## Search over strain along [0001] under uniaxial stress for a chosen uniaxial stress in HfS2 (CdI2 type)

The uniaxial stress of HfS2 (CdI2 type) is to be brought to 0.62 GPa, within 0.08 GPa, by adjusting the strain along [0001] under uniaxial stress. Each setting is calculated with rev-vdW-DF2 using Quantum ESPRESSO 7.5. Calculations are available only at the following settings: -2, -1, +1 and +2 %.

The first run, at -2 %, gives -0.87 GPa.

As the result to date is too low, and because more stretching needs more tensile stress, the search moves to -1 %. This gives -0.41 GPa.

The last two runs, joined by a straight line, point to about +1.2 %. The nearest setting that can be used is +1 %, giving 0.34 GPa.

On a straight line through the two latest runs, the target falls at about +1.7 %. At +2 %, the nearest setting, the value is 0.63 GPa.

As this falls within the tolerance, the search is complete.

For reference, the runs described above are tabulated here in the order in which they were performed.

| strain (%) | uniaxial stress (GPa) |
|---|---|
| -2 | -0.87 |
| -1 | -0.41 |
| 1 | 0.34 |
| 2 | 0.63 |